Among 13 crystals of three elements, the aim is one with a longitudinal speed of sound of 7.724 km/s, within 0.100 km/s. Candidates are calculated one after another with PET-OMat-S in UPET 0.3.1.

For each candidate, the mean nearest-neighbour distance is known from previous calculations:

| candidate | mean nearest-neighbour distance (Å) |
|---|---|
| Fe4Co3Pt (Cmmm) | 2.475 |
| TiCuAg2 (P3m1) | 2.738 |
| MnFeCo2 (C2/m) | 2.453 |
| Si6PbC (P1) | 2.183 |
| Ti3Si3N8 (P-6) | 1.799 |
| Ni3Ag4Ir (R3m) | 2.642 |
| Si14GeSn (Cm) | 2.380 |
| AlInAs2 (R3m) | 2.528 |
| NiMoSi (half-Heusler) | 2.419 |
| MoTe2O9 (Cmmm) | 1.915 |
| Al7In2Ni6 (R3) | 2.456 |
| CrWP2 (P3m1) | 2.380 |
| LaVMo2 (P2/m) | 2.613 |

Among crystals of three elements, a larger mean nearest-neighbour distance has mostly gone with a lower longitudinal speed of sound in earlier results. That guided the choice here.

1. I started with Fe4Co3Pt. Its longitudinal speed of sound comes out as 4.922 km/s.
2. Since the value is too low, the next choice is MoTe2O9, whose mean nearest-neighbour distance is smaller at 1.915 Å. The result is 7.726 km/s.

That meets the target of 7.724 km/s, and the search stops after two runs.